The aim is to identify which of 10 crystals of space group Cmmm has a volume per atom of 21.4 Å³ within 0.7 Å³. Candidates are calculated one after another with PBEsol in GPAW 26.7.0.

Before the search, the mean atomic mass of each candidate is already available, as shown in the following table.

\begin{tabular}{lr}
\hline
candidate & mean atomic mass (u) \\
\hline
Na3BiO4 & 43 \\
GaCuF4 & 35 \\
AgRu & 104 \\
La3TiAl2O9 & 44 \\
Y2MgNiAu & 92 \\
TlAsCl4 & 70 \\
Zr3TaC4 & 63 \\
HfSiO4 & 45 \\
InTl2I3 & 151 \\
Al4Co2PtRu & 65 \\
\hline
\end{tabular}

The choice of candidates is guided by earlier results for crystals of space group Cmmm, in which a higher mean atomic mass mostly goes with a larger volume per atom.

A first calculation is made for La3TiAl2O9, yielding 11.2 Å³.

A higher mean atomic mass is sought in the next candidate because the last result lies below the target. This leads to Y2MgNiAu, with 92 u, which gives 21.2 Å³.

This crystal is therefore accepted as the one looked for, and the search is concluded.